# Screening crystals of space group R-3m that contain carbon for a target Fermi velocity

Calculations with r2SCAN in VASP 6.6.1 were made, one candidate at a time, to find which of 12 crystals of space group R-3m that contain carbon reached a Fermi velocity of 7.2 ×10⁵ m/s, within 0.2 ×10⁵ m/s. The structures used here had previously been relaxed with PBE.

Each candidate's mean atomic mass was available in advance and is shown in the table below.

| candidate | mean atomic mass (u) |
|---|---|
| Hf2SiC | 99.27 |
| Y2C | 63.27 |
| NbCrC2 | 42.23 |
| NbWC2 | 75.19 |
| Hf2CN | 95.75 |
| TiTaC2 | 63.21 |
| TiVC2 | 30.71 |
| TaMoC2 | 75.23 |
| TaNbC2 | 74.47 |
| Ti2C | 35.91 |
| TiNbC2 | 41.20 |
| CrMoC2 | 42.99 |

For crystals of space group R-3m that contain carbon, a higher mean atomic mass had mostly coincided with a higher Fermi velocity in earlier results, so candidates were selected with this in mind.

The first candidate was TiVC2, whose Fermi velocity came out as 4.2 ×10⁵ m/s. As the result lay below the target, TiTaC2 was taken next for its higher mean atomic mass of 63.21 u, and it gave 7.1 ×10⁵ m/s. This crystal met the target within the tolerance, which concluded the search after two runs.